We search among 10 point defects in crystals that contain germanium for one with a maximum gap near the Fermi level of 3.356 eV within 0.100 eV, computing one candidate at a time with HSE06 in VASP. The following table gives the distance to the site's neighbours of the candidates, as obtained in earlier calculations.

```
candidate    crystal structure                      defect  mean distance to neighbours (Å)
CuAgHgGeTe4                I-4  Na-doped, cell of 40 atoms                            3.007
MgGeO3                     R-3                     16.7% S                            2.518
Zr3GeO8                  I-42m   P-doped, cell of 24 atoms                            2.531
MgCu2GeTe4               I-42m                      25% As                            2.436
GeO2                    P3_121                    16.7% Se                            2.306
Mg8SiGe3                 Pm-3m   P-doped, cell of 24 atoms                            2.775
In2Ge2O7                  C2/m                      25% Si                            1.637
GeN2                      Pa-3                     12.5% F                            2.075
CdGeAs2                  I-42d  Al-doped, cell of 40 atoms                            2.447
Ge2TeSe                      –             11.1% Br, sheet                            2.964
```

Among point defects in crystals that contain germanium, a larger distance to the site's neighbours has mostly gone together with a smaller maximum gap near the Fermi level in earlier results, and the search makes use of this.

For P-doped Mg8SiGe3, the first candidate, we obtain a maximum gap near the Fermi level of 0.289 eV. This is too low, so we take a crystal with a smaller distance to the site's neighbours next: GeN2 with 12.5% F, whose distance to the site's neighbours is 2.075 Å. It gives 3.338 eV. With 3.338 eV, GeN2 with 12.5% F reaches the target of 3.356 eV. We stop after two runs.